# Screening crystals that contain gallium for a target Debye temperature

The goal was to identify which of 14 crystals that contain gallium has a Debye temperature of 312.5 K to within 10.0 K. For this purpose, the Debye temperature was calculated with MACE-MPA-0 in MACE, one candidate after another. The following table gives, for each candidate, the mean nearest-neighbour distance known from earlier calculations.

```
candidate   structure  mean nearest-neighbour distance (Å)
GaRu2P           P2_1                               2.3460
GaInBiP          P3m1                               2.6341
AlGa3InSb5       Imm2                               2.7051
GaInN2          P-4m2                               2.0358
Li3AlGa2O6       P31m                               1.8138
GaIn3As4        P-43m                               2.5846
GaFe3C          Pm-3m                               2.0466
TaNbGa2O8       I-4m2                               1.8625
GaCd2AgO4        Ama2                               2.0158
GdAl2GaO6          Cm                               1.8767
Zn2GaAgTe4      I-42m                               2.6959
GaIn2Sb3         Imm2                               2.7463
YGa5N6             Cm                               1.9716
AlGaTlP3         P3m1                               2.4109
```

Earlier results for crystals that contain gallium link a larger mean nearest-neighbour distance to a lower Debye temperature in most cases, and this tendency served as a guide in choosing among them.

1. We began with AlGa3InSb5, for which the calculation yields 227.2 K.
2. The value falls short of the target, and we therefore selected AlGaTlP3, whose mean nearest-neighbour distance of 2.4109 Å is smaller. Its calculation gives 292.4 K.
3. Going by a linear estimate through the last two results, the target lies at a mean nearest-neighbour distance near 2.3202 Å. Among the remaining crystals, GaRu2P is closest with 2.3460 Å, and it gives 398.0 K.

Taken together with the rule that guided the search, the results so far place the desired crystal at a mean nearest-neighbour distance between 2.3460 Å and 2.4109 Å. None of the candidates that remain untried falls within this interval, so the search ends here without a match. The closest value obtained was that of AlGaTlP3, at 292.4 K.